Calculations with PBEsol in Quantum ESPRESSO were used to find the biaxial strain in the (0001) plane that brings the mean nearest-neighbour distance of ScAlO3 (R3c) to 1.9216 Å within 0.0020 Å. Calculations are available only at -1.6, -0.8, 0, +0.8 and +1.6 %.

A first run was made at 0 %. It gives 1.9132 Å. The result is too low. The side of the next step is fixed by the fact that stretching a crystal usually moves its atoms apart, and the run at +0.8 % gave 1.9220 Å. The run at +0.8 % gives 1.9220 Å, which meets the target of 1.9216 Å. The search required two runs. The setting that would give exactly 1.9216 Å, interpolated between the runs, is about +0.764 %.